### Finding a crystal with a wanted estimated Vickers hardness among crystals that contain gallium

The question here is which of 13 crystals that contain gallium has an estimated Vickers hardness of 16.5 GPa, within 0.5 GPa. The estimated Vickers hardness is calculated one candidate at a time with PBEsol in the unnamed code.

From previous calculations, the bulk modulus is known for all of the candidates. These values are collected in the table.

| candidate | bulk modulus (GPa) |
|---|---|
| AlGaInSb3 (P3m1) | 48.6 |
| AlGaInSb2P (C222_1) | 57.0 |
| Ga3In3Sb2As4 (Cm) | 54.8 |
| Al3GaIn2P6 (P3m1) | 78.4 |
| Al5GaAs3P3 (Cm) | 78.7 |
| Ga2SbP (I-42d) | 66.1 |
| Ga3AsPN (P3m1) | 90.7 |
| AlGa2N3 (I-4m2) | 192.6 |
| Ga3In3Sb5As (Cm) | 48.5 |
| Ga4In2Sb3As3 (P3m1) | 54.6 |
| GaIn5SbAs5 (P3m1) | 53.8 |
| Ga7BN8 (Pm) | 203.6 |
| Al3Ga3AsP5 (Cm) | 83.5 |

For crystals that contain gallium, previous calculations suggest that a higher bulk modulus usually goes together with a higher estimated Vickers hardness. The search made use of this trend.

The search starts with Ga4In2Sb3As3, which gives 4.5 GPa. Since the result is below the target, a crystal with a higher bulk modulus is chosen next. This is Ga7BN8, whose bulk modulus is 203.6 GPa, and it gives 18.1 GPa. A straight line through the two latest results points to a bulk modulus near 186.1 GPa. The remaining candidate closest to this is AlGa2N3 (192.6 GPa). The calculation yields 16.5 GPa. The result is within the tolerance, which means this crystal is the answer, found after three runs.